Using UPET with PET-OMAD-S, we vary the pressure for Cs2SnCl6 (Fm-3m) until its lattice parameter a comes to 10.340 Å, within 0.020 Å. Only the settings 0, 0.5, 1 and 2 GPa can be computed, and the search is restricted to them.

Starting from 2 GPa, the calculation returns 9.933 Å. The value so far is too low. Since pressure usually shortens the lattice parameters, the next run moves to 1 GPa. It gives 10.100 Å. The straight line through the last two results meets the target at roughly −0.44 GPa. Running at the nearest setting, 0 GPa, gives 10.347 Å. With this, the target is met and the search is complete.